## Adjustment of biaxial strain in the (100) plane to reach a chosen extinction coefficient at 193 nm for Zr3HfO8 (I-42m)

For Zr3HfO8 (I-42m), the biaxial strain in the (100) plane is sought at which the extinction coefficient at 193 nm comes to 0.976, with a tolerance of 0.004. Each run uses r2SCAN as implemented in VASP. The available runs are restricted to the settings -0.75, 0, +0.75 and +1.5 %.

At +1.5 %, the first run yields 1.027. Because the initial run was made at the extreme setting and its value was too high, the search could continue in one direction only. At +0.75 % the value is 1.006.

A straight line through the last two runs reaches the target at about -0.32 %. The nearest available setting is 0 %, which gives 0.976. With this result the target of 0.976 is met within the tolerance, and the search ends.